### Locating the pressure at which ZnCdSeS (P3m1) attains a given mean nearest-neighbour distance

The aim was to find the pressure for which ZnCdSeS (P3m1) has a mean nearest-neighbour distance of 2.4594 Å, to a tolerance of 0.0030 Å. Calculations were carried out with PBE in VASP 6.6.1. Runs are available at 0, 1, 2 and 4 GPa and at no other settings.

The search started at 0 GPa, where the value obtained was 2.4748 Å.

It is known that pressure usually brings the atoms closer together. With the current value too high, the search moved to 1 GPa, where the result was 2.4607 Å. With this value inside the tolerance, the search was concluded.